The question is what thickness of a film with (10-10) faces brings the ionisation energy of GaSb (wurtzite) to 4.803 eV, give or take 0.020 eV. It is settled by PBE calculations in GPAW with local orbitals. The choice is restricted to 3.8, 7.6, 11.4 and 15.2 Å.

First run at 11.4 Å: the result is 4.357 eV. Too low. The direction is not yet known, so a second run is made at 15.2 Å. It gives 4.312 eV. That moved away from the target, so the search turns back to 7.6 Å. It gives 4.441 eV. The last step went the right way but not far enough. Next is 3.8 Å, which gives 4.792 eV. This is close enough, and the search ends.